This section describes a search for the biaxial strain in the (0001) plane that brings the minimum direct gap of MoSe2 (P6_3/mmc) to 1.411 eV, within a tolerance of 0.010 eV. All runs used LDA in Quantum ESPRESSO. Runs could be performed only at -1.5, -0.75, 0, +0.75 and +1.5 %.

We started at 0 %, which gives 1.522 eV. This lies above the target. To learn in which direction the value changes, a second run was made at +0.75 %, giving 1.445 eV. Moving in the same direction, but further, to +1.5 %, gives 1.372 eV. The search ends without a setting that satisfies the tolerance. Although the target of 1.411 eV falls between the results at +0.75 % and +1.5 %, both miss it by more than the tolerance. The nearer result is that of +0.75 %, at 1.445 eV, and interpolating linearly gives about +1.10 %.